The question now is at which strain along [001] under uniaxial stress the mean nearest-neighbour distance of WMo2N3 (C2/m) reaches 2.1687 Å, to within 0.0010 Å. I answer it with PBEsol calculations in the unnamed plane-wave code. My calculations are limited to the following settings: -2.4, -1.2, 0, +1.2 and +2.4 %.

My first calculation is at 0 %. It gives 2.1546 Å. The current result is too low. I use the fact that stretching a crystal usually moves its atoms apart, so +1.2 % is the natural next step. It gives 2.1615 Å. The linear estimate from the last two runs is about +2.5 %. The nearest setting I can use is +2.4 %, and there I obtain 2.1688 Å. This is close enough to the target of 2.1687 Å, and the search ends after three runs.